Aim: to find the thickness of a film with (010) faces at which the density of states near the Fermi level of NbW (Cmmm) reaches 0.856 states/eV per atom, within 0.010 states/eV per atom. Method: PBE calculations in VASP 6.6.1. Calculations can be carried out at the following settings only: 4.6, 6.8, 9.1 and 11.4 Å.

First setting: 9.1 Å. Result: 0.888 states/eV per atom. Too high. To learn which direction lowers it, the next run is at 4.6 Å, which gives 1.247 states/eV per atom.

The step went the wrong way, so the next run is at 11.4 Å, on the other side. It gives 0.855 states/eV per atom. With this result inside the tolerance, the search is concluded.